Goal: find the share of Se replaced by S at which the mean nearest-neighbour distance of WMoSe4 (single layer) reaches 2.4351 Å, within 0.0040 Å. We run r2SCAN calculations in GPAW. We can run the calculations only at 0, 37.5, 62.5, 75 and 100 %.

We start at 75 % and get 2.4234 Å. That is too low, and one run does not show which way to go. A second run at 62.5 % gives 2.4332 Å. The result falls within the tolerance, and the search ends.